The task is to find the biaxial strain in the (10-10) plane at which the mean nearest-neighbour distance of ZnS (P6_3mc) reaches 2.367 Å, within 0.001 Å. Calculations with PBE in the unnamed plane-wave code answer this. Calculations are available only at 0, +1, +2 and +3 %.

The first run is at +2 %. It gives 2.364 Å. A result that is too low calls for a change of setting. The change is chosen because stretching a crystal usually moves its atoms apart. +3 % is taken next. It yields 2.367 Å. The tolerance is met. The search took two runs in total.